## Tuning the minimum direct gap of Si5SnC6 (P3m1) by strain along [0001] under uniaxial stress

Calculations with PBE0@PBE, run in GPAW 26.7.0, were set up to find the strain along [0001] under uniaxial stress at which the minimum direct gap of Si5SnC6 (P3m1) reached 3.946 eV, give or take 0.020 eV. The atomic positions and cells came from an earlier relaxation with PBE. Only a fixed set of settings was available for the simulations: 0, +0.8, +1.6 and +2.4 %.

A first calculation at 0 % yielded 4.037 eV. The first run had used the setting at one end of the range, and its value came out too high. That left only settings on one side, so the next run used +1.6 %, which gave 3.938 eV. That settled it. The result lay within the tolerance, and two runs had been enough.